The biaxial strain in the (0001) plane is to be found at which MoSe2 (R3m) has a mean nearest-neighbour distance of 2.507 Å, within 0.001 Å. Calculations are done with LDA in GPAW. Runs can be performed at the following settings only: -1, 0, +1 and +2 %.

First, 0 % is tried, giving 2.501 Å.

So far the result is too low. It is known that stretching a crystal usually moves its atoms apart. The next setting was therefore +1 %, which gave 2.507 Å. The target of 2.507 Å is met within the tolerance. The search is complete after two runs.